The question addressed here is at which biaxial strain in the (001) plane the strain normal to the plane of MnNi6Pt5 (P4/mmm) reaches −3.07 %, within 0.30 %. It is answered by r2SCAN calculations in VASP 6.6.1. Within the present scheme, calculations are possible exclusively at -2, -1, +1 and +2 %.

At −1 %, the first calculation yields 1.47 %. The current value is too high. It is known that a crystal that is stretched in a plane usually gets thinner across it. The search therefore moves to +2 %, which yields −3.15 %. This value meets the target of −3.07 % within the tolerance, and no further run is needed. Interpolation between the runs places the setting for exactly −3.07 % at about +1.95 %.